Target effective electron mass among crystals of four elements

Among 11 crystals of four elements, one with an effective electron mass of 0.75 mₑ, within 0.02 mₑ, is sought. Candidates are calculated one at a time with r2SCAN in VASP. The structures used here are those relaxed with PBE. The table lists the band gap of each candidate, as obtained in earlier calculations.

<table>
<tr><th>candidate</th><th>band gap (eV)</th></tr>
<tr><td>SrSc2SnO6 (R3)</td><td>3.64</td></tr>
<tr><td>CdGe2SnO7 (C2)</td><td>2.25</td></tr>
<tr><td>Mg4SiSnO8 (C2/m)</td><td>3.58</td></tr>
<tr><td>HfSiSn2O8 (Immm)</td><td>2.50</td></tr>
<tr><td>Al3As2PO12 (C2)</td><td>4.74</td></tr>
<tr><td>LiCdPO4 (I-4)</td><td>3.66</td></tr>
<tr><td>Hf2SiGeO8 (Cm)</td><td>4.98</td></tr>
<tr><td>Hf2SiSnO8 (I-4m2)</td><td>3.93</td></tr>
<tr><td>NaSbSeS (R3m)</td><td>1.10</td></tr>
<tr><td>Zr2TiSnO8 (I-4m2)</td><td>3.86</td></tr>
<tr><td>Si6GeSnO16 (Fmmm)</td><td>4.10</td></tr>
</table>

Among crystals of four elements, those with a larger band gap have mostly had a larger effective electron mass in earlier results, and the choice of candidates follows this.

Starting with Al3As2PO12 gives 0.63 mₑ. Too low. Next is Hf2SiGeO8, whose band gap is larger at 4.98 eV, giving 0.75 mₑ. This crystal meets the target 0.75 mₑ within the tolerance and ends the search after two runs.